### The effective electron mass of crystals of space group Fm-3m and the choice of a suitable crystal

Among 11 crystals of space group Fm-3m, one is sought whose effective electron mass equals 0.092 mₑ within 0.020 mₑ. The candidates are calculated one after the other with HSE06 in VASP. Earlier calculations provide the band gap for every candidate, as shown below.

| candidate | band gap (eV) |
|---|---|
| Ba2TiPbO6 | 3.1 |
| Cs2AgBiCl6 | 2.9 |
| Ba2BiAsO6 | 2.6 |
| Ca2ScTaO6 | 4.8 |
| Ba2TaAlO6 | 5.2 |
| Ba2TaAsO6 | 3.3 |
| Ba2BiPO6 | 3.9 |
| ScTaSn2O6 | 2.8 |
| NbAlPb2O6 | 3.7 |
| Ca6SiGeO2 | 0.5 |
| ScTaPb2O6 | 3.7 |

Among crystals of space group Fm-3m, a larger band gap has in earlier results mostly gone with a larger effective electron mass, and the search is guided accordingly.

The first candidate is Ba2TiPbO6, whose effective electron mass comes out as 0.367 mₑ.

The value is too high. Taking Ca6SiGeO2 next, whose band gap is 0.5 eV and thus smaller, gives 0.085 mₑ.

This crystal is therefore the one sought, and the search ends.